Using VASP and PBE, we search for the biaxial strain in the (001) plane at which SrSnO3 (P4/mbm) reaches a volume per atom of 13.642 Å³ within 0.020 Å³. Calculations are available only at the following settings: -0.8, 0, +0.8 and +1.6 %.

Starting at +0.8 %, the calculation yields 13.943 Å³. So far the result is too high. We know that stretching a crystal usually gives it more volume. Following that, the next run uses −0.8 % and yields 13.654 Å³. With this result inside the tolerance, the search ends after two runs.